Searching crystals of space group R3m for a given minimum direct gap

The search covers 16 crystals of space group R3m. For each candidate, VASP calculates the minimum direct gap with PBEsol. The target is 2.38 eV, with a tolerance of 0.10 eV. Each candidate has a volume per atom from earlier calculations. These values are collected in the following table.

| candidate | volume per atom (Å³) |
|---|---|
| Na2Ti3Cl8 | 20.9 |
| NaBiPI | 28.7 |
| Zn4Cd3Se3S4 | 22.9 |
| MgCd4SeS4 | 25.1 |
| Ca2ZrTiO6 | 12.7 |
| Al4InP5 | 21.4 |
| Cs3RbLi2In2Br12 | 31.8 |
| Al4SbAs3 | 24.4 |
| CsLiTa2O6 | 13.2 |
| MgPb4TeSe4 | 27.8 |
| ZnHg2PbTe4 | 35.3 |
| AlIn3As3P | 26.1 |
| Al3GaIn3P7 | 22.5 |
| MgZnS2 | 20.8 |
| YZnGaO4 | 12.3 |
| GeSnSeS | 22.8 |

Earlier results cover crystals of space group R3m. They show that a larger volume per atom mostly comes with a smaller minimum direct gap. The workflow uses this to pick candidates.

Al3GaIn3P7 is calculated first. It gives 0.93 eV.

The target is higher than this result. The next choice is Ca2ZrTiO6, whose volume per atom is smaller, at 12.7 Å³. It gives 2.82 eV.

From the two latest results, a linear estimate puts the target at a volume per atom of 15.0 Å³. The next candidate is CsLiTa2O6, whose volume per atom is 13.2 Å³. The calculation gives 2.66 eV.

The result lies above the target. The search moves to a larger volume per atom. The next candidate is MgZnS2, with 20.8 Å³. It yields 2.37 eV.

Its result matches the target of 2.38 eV within the tolerance. This crystal is the one sought.